**Screening crystals of three elements for a specified band gap**

The band gap of 12 crystals of three elements is calculated one candidate at a time, with WC in SIESTA 5.4.2, until one reaches 3.84 eV within 0.20 eV. Structures were relaxed beforehand with PBE.

Known mean atomic mass of the candidates:

| candidate | mean atomic mass (u) |
|---|---|
| Sc3GaO6 (R3) | 30 |
| AlGa2N3 (P-3m1) | 35 |
| LaFeO3 (R-3c) | 49 |
| GeSn3O8 (Cmmm) | 46 |
| Si9Ge3N16 (P1) | 25 |
| ZrSiC2 (P6_3mc) | 36 |
| Zn5Te3Se2 (R3m) | 87 |
| Zr3Ta3Sb2 (Pmm2) | 133 |
| LuMn6Sn6 (P6/mmm) | 94 |
| In5As2P3 (I-4m2) | 82 |
| AlInP2 (P-4m2) | 51 |
| CaMn2O4 (Fddd) | 31 |

Among crystals of three elements, those with a higher mean atomic mass have mostly had a smaller band gap in earlier results, and the search uses this.

Starting with In5As2P3 gives a band gap of 0.00 eV.

The result lies below the target, so Si9Ge3N16 is tried next, as its mean atomic mass is lower (25 u). It gives 3.80 eV.

That is close enough to the target, and this crystal is the one looked for.